**Finding the biaxial strain in the (001) plane that gives GaInN2 (Pmn2_1) a chosen band gap**

The question is which biaxial strain in the (001) plane brings the band gap of GaInN2 (Pmn2_1) to 0.338 eV, within 0.007 eV. Runs with LDA in SIESTA are used to find it. The crystal structures had been relaxed with PBE before these calculations. The calculations are available only at the following settings: -2, -1, 0, +1 and +2 %.

The search begins at 0 %, which gives 0.377 eV. Since the value is too high and one run gives no direction, the next run is at −1 %. It yields 0.394 eV. A linear estimate from the last two results points to about +2.3 %. The run at +2 %, the closest available setting, gives 0.317 eV. The last two runs suggest, by a linear estimate, a setting of about +1.2 %. The closest available one is +1 %. It gives 0.351 eV. The target of 0.338 eV lies between the results for +1 % and +2 %. These two settings are neighbours among those available. Neither result lies within the tolerance. The closer of the two is +1 %, with 0.351 eV. A straight line between the two results reaches the target at about +1.4 %.

The table that follows records each run in the sequence in which it was performed.

| strain (%) | band gap (eV) |
|---|---|
| 0 | 0.377 |
| −1 | 0.394 |
| 2 | 0.317 |
| 1 | 0.351 |